Target: an elastic constant C11 of 69.7 GPa, within 10.0 GPa, among 15 crystals that contain oxygen. Candidates are run one by one with MACE-MPA-0 in MACE.

Earlier calculations give the following formation energy for the candidates.

| candidate | structure | formation energy (eV/atom) |
|---|---|---|
| EuTi2PbO6 | P4/mmm | −2.878 |
| BaSrZrTiO6 | F-43m | −3.307 |
| NaLiIr2O6 | R3 | −1.185 |
| ZnPtO2 | R-3m | −0.943 |
| InAuO2 | R-3m | −1.113 |
| CdCuC2O6 | R-3 | −1.330 |
| Na3AgO2 | R-3m | −0.946 |
| ZnIn2SiO6 | P-6m2 | −1.817 |
| Sr2LaTiO6 | Fm-3m | −2.928 |
| LaCu2BiSe2O2 | P4mm | −1.386 |
| LiAg7O4 | R-3m | −0.378 |
| KNa2AuO2 | I4mm | −1.155 |
| Ti2GaCuO6 | R3 | −2.407 |
| LuScAl2O6 | P-3m1 | −3.444 |
| KNbO3 | R3m | −2.603 |

Earlier results for crystals that contain oxygen show that those with a higher formation energy mostly have a lower elastic constant C11. This guides the choice here.

The search starts with Ti2GaCuO6, which gives 307.2 GPa.

The result exceeds the target, so the search moves to a higher formation energy: LiAg7O4 (−0.378 eV/atom) yields 72.4 GPa.

That matches the target of 69.7 GPa, so this is the crystal sought. The search ends after two runs.